The task: among 9 crystals of three elements, find one with an elastic constant C13 of 31 GPa, give or take 4 GPa. Each candidate is calculated separately with PET-OMat-S, using UPET. For each candidate, the volume per atom is known from earlier calculations and is shown in the table.

```
candidate  structure  volume per atom (Å³)
MnFe2Ni2      P4/mmm                 11.21
Zn2CrFe       P4/mmm                 13.49
YAlN2           R-3m                 11.55
AgAu4Pd        P-6m2                 17.75
MgTiN2          P3m1                 11.12
InAuTe2          R3m                 34.88
GaIn5P6         P3m1                 25.52
HfWN2          P-3m1                 11.00
NiPd2Sn       P4/mmm                 15.37
```

This trend holds for crystals of three elements in earlier results: a larger volume per atom mostly comes with a lower elastic constant C13. It helps us decide which candidate to try.

1. Our first calculation is for Zn2CrFe, and it gives an elastic constant C13 of 83 GPa.
2. Since the result exceeds the target, the next candidate has a larger volume per atom. This is AgAu4Pd (17.75 Å³), which gives 76 GPa.
3. Too high a result points to a larger volume per atom, and GaIn5P6, at 25.52 Å³, is calculated next, yielding 30 GPa.

This crystal meets the target, and we have found it after three runs.